### Selecting from crystals of two elements by band gap

Our task is to find, among 15 crystals of two elements, a crystal with a band gap of 3.329 eV, within 0.300 eV. Each candidate is calculated in turn with PBEsol, using GPAW. Before these calculations were made, the crystal structures had been relaxed with a different method, HSE06. The mean atomic mass of each candidate is known beforehand and is listed below.

| candidate | structure | mean atomic mass (u) |
|---|---|---|
| SiO2 | I-42d | 20 |
| SnO2 | I-42d | 50 |
| SiS2 | I-42d | 31 |
| Ta2O5 | Cmmm | 63 |
| CaF2 | fluorite | 26 |
| ZnTe | P6_422 | 96 |
| GeC | P6_3mc | 42 |
| TiO2 | rutile | 27 |
| ZrO2 | rutile | 41 |
| ZnTe | zinc blende | 96 |
| TeO2 | P4_12_12 | 53 |
| TiO2 | I4_1/amd | 27 |
| CdSe | wurtzite | 96 |
| BeO | P4_2/mnm | 13 |
| Li2O | antifluorite | 10 |

Our choice is guided by earlier results for crystals of two elements, in which a higher mean atomic mass mostly went along with a smaller band gap. The first candidate is SiO2, and the calculation gives a band gap of 6.747 eV. As the last result is too high, we pick Ta2O5, whose mean atomic mass of 63 u is higher, and find 1.925 eV. By a linear estimate from the last two results, the target should lie at a mean atomic mass of about 50 u. The candidate left that comes nearest is SnO2, with 50 u, and its result is 2.690 eV. A straight line through the last two results puts the target at a mean atomic mass of about 39 u. Of the crystals left, ZrO2 comes nearest, with 41 u, and it gives 3.373 eV. With this result inside the tolerance, we have found the crystal we were looking for.